We have 8 crystals that contain carbon. We want one whose density of states near the Fermi level is 0.205 states/eV per atom, give or take 0.010 states/eV per atom. Candidates are calculated one by one with rev-vdW-DF2 in VASP. Structural relaxation was done first, with rVV10, not with the method used for the values here. The mean atomic mass of each candidate is known in advance. Here it is.

```
candidate  structure  mean atomic mass (u)
Si2GeSnC2       P3m1                 45.26
TaSi2SnC2       P3m1                 63.31
Ge2C3           R-3m                 36.26
GePb2C2          R3m                102.21
Sn2C3           R-3m                 54.69
TiSi2SnC2       P3m1                 41.13
Sn2C3            R3m                 54.69
Si2C3           R-3m                 18.44
```

We use a rule from earlier results for crystals that contain carbon. A higher mean atomic mass usually comes with a higher density of states near the Fermi level. This guides the choice.

1. First up is GePb2C2, with a result of 0.364 states/eV per atom.
2. That is too high. So we pick a crystal with a lower mean atomic mass: TaSi2SnC2, whose mean atomic mass is 63.31 u. It gives 0.559 states/eV per atom.
3. TaSi2SnC2 does not follow the rule of thumb. Its result is further from the target. Other things besides the mean atomic mass matter, so we press on. A lower mean atomic mass should bring the value down. So we try Si2C3, at 18.44 u. The result is 0.203 states/eV per atom.

With 0.203 states/eV per atom, Si2C3 is on target. We needed three runs.